Our aim is a lattice parameter a of 3.8325 Å for W2MoO9 (P4/mmm), within 0.0020 Å, by choosing the pressure. We find the right setting through PET-OMat-S calculations done with UPET 0.3.1. For this question, results are available only for 0, 2, 4 and 8 GPa.

At 0 GPa, the first calculation yields 3.8452 Å. We know that pressure usually shortens the lattice parameters. With the current value too high, this points to 4 GPa as the next setting, and the run there gives 3.8218 Å. By a linear estimate through the last two runs, the target lies near 2.2 GPa. The run at 2 GPa, the nearest available setting, gives 3.8333 Å. That lies close enough to the target of 3.8325 Å, and the search is complete after three runs.